Which of these 8 crystals that contain gallium comes to a band gap of 0.66 eV within 0.05 eV? Candidates are taken one at a time, with WC calculations in ABINIT. The crystal structures had been relaxed beforehand with r2SCAN. Below, for each candidate, is its mean atomic mass, which is known beforehand.

| candidate | mean atomic mass (u) |
|---|---|
| GaSb (zinc blende) | 95.74 |
| GaP (R-3m) | 50.35 |
| AlGa2BP2N2 (Pm) | 33.40 |
| Li4AlGa3O8 (P1) | 24.49 |
| AlGa2In3P6 (Pm) | 58.06 |
| LuGaO3 (R3m) | 58.54 |
| TaNbGa6 (P4/mmm) | 86.52 |
| Al2GaSb3 (I-4m2) | 81.49 |

As a guide: in earlier results for crystals that contain gallium, a higher mean atomic mass usually came with a smaller band gap.

First up is LuGaO3, which gives 1.30 eV. That is too high, so a crystal with a higher mean atomic mass is next: Al2GaSb3, whose mean atomic mass is 81.49 u. It gives 0.63 eV. That matches the target of 0.66 eV. Search closed after two runs.